Target: a band gap of 4.294 eV (within 0.100 eV) among 12 crystals of space group I-42m. Candidates are calculated one at a time with HSE06@PBE using GPAW 26.7.0. Before these calculations, all structures had been relaxed with PBEsol.

Candidates listed with their known mean atomic mass:

| candidate | mean atomic mass (u) |
|---|---|
| Al3InAs4 | 61.9 |
| Al2GaInP4 | 45.3 |
| GaAl3As4 | 56.3 |
| LaYAl2O6 | 37.8 |
| Rb3TaO8 | 47.1 |
| Ba6SiSnO10 | 62.8 |
| LaYGa2O6 | 46.3 |
| LiGa2AgS4 | 47.8 |
| BaHfGa2O6 | 55.1 |
| SrHfAl2O6 | 41.6 |
| BaHfAl2O6 | 46.6 |
| Zr3HfS8 | 59.1 |

The candidates are crystals of space group I-42m. Earlier results for crystals of space group I-42m indicate that a higher mean atomic mass mostly comes with a smaller band gap, and this guides which candidate is tried.

1. The search begins with BaHfAl2O6, whose band gap comes out at 5.155 eV.
2. This is too high, so a crystal with a higher mean atomic mass is next: BaHfGa2O6, with 55.1 u. It gives 4.297 eV.

This crystal is the one that was looked for. No further candidates are checked.